Target: a lattice parameter b of 12.192 Å ± 0.020 Å for Ge6Te3Se2S (C2/m), by adjusting the pressure. Calculations: PET-OMat-S, UPET. The calculations can be run at 0, 1.5, 3 and 6 GPa and at no other settings.

Starting at 0 GPa, the result is 12.313 Å. The value so far is too high. Since pressure usually shortens the lattice parameters, the next setting is 3 GPa, which gives 12.088 Å.

The last two runs, joined by a straight line, point to about 1.6 GPa. The closest setting we can use is 1.5 GPa, giving 12.196 Å. The result lies within the tolerance, and the search ends after three runs.